At what strain along [001] under uniaxial stress does the volume per atom of Bi3Sb (Pm) come to 35.1 Å³, give or take 0.1 Å³? This search answers the question with PBE+D3 calculations run in VASP. Runs are available at 0, +0.75, +1.5 and +2.25 % and at no other settings.

The first run, at 0 %, gives 34.6 Å³. The value obtained so far is too low. Since stretching a crystal usually gives it more volume, the next run uses +1.5 %, which gives 34.9 Å³. Fitting a straight line through the last two runs, we expect the target near +2.50 %. The closest setting available is +2.25 %, and there the result is 35.1 Å³. This is within the tolerance, so the search is complete.